Setting the mean nearest-neighbour distance of SiGeSn2O8 (Immm) by means of biaxial strain in the (001) plane

The task is to find the biaxial strain in the (001) plane at which the mean nearest-neighbour distance of SiGeSn2O8 (Immm) reaches 1.8513 Å, within 0.0020 Å. Calculations with PET-MAD-S 1.6 in UPET 0.3.1 answer this. Calculations are available only at -2.25, -1.5, -0.75 and 0 %.

The starting point is -1.5 %. There the value is 1.8351 Å. A result that is too low calls for a change of setting. The change is chosen because stretching a crystal usually moves its atoms apart. 0 % is taken next. It yields 1.8584 Å.

The straight line through the last two points gives -0.46 %. The nearest possible setting is -0.75 %. There the value is 1.8467 Å. Settings -0.75 % and 0 % are neighbours. One result lies above 1.8513 Å, the other below it. Both are outside the tolerance. The closer result belongs to -0.75 % and is 1.8467 Å. A linear estimate places the target at about -0.46 %.